**Which strain along the line at right angles to a shortest lattice vector under uniaxial stress brings In4TeSeS2 (single layer) to the wanted minimum direct gap?**

We calculate the minimum direct gap of In4TeSeS2 (single layer) with PBEsol in GPAW at several values of the strain along the line at right angles to a shortest lattice vector under uniaxial stress, and stop when it reaches 1.414 eV within 0.010 eV. A relaxation with r2SCAN provides the crystal structures for these calculations. We restrict the search to -2, -1, 0, +1 and +2 %, since the setup allows runs at these settings only.

Our first run uses −1 % and returns 1.470 eV.
This is too high, and one run does not show which way to go, so we make a second run at −2 %. It gives 1.520 eV.
The last two runs define a straight line that meets the target at roughly +0.1 %. We take 0 %, the nearest available setting, and obtain 1.417 eV.
This falls within the tolerance, which completes the search in three runs.

We list the runs from this report in the table below, keeping the order in which they were made.

```
strain (%)  minimum direct gap (eV)
−1                            1.470
−2                            1.520
0                             1.417
```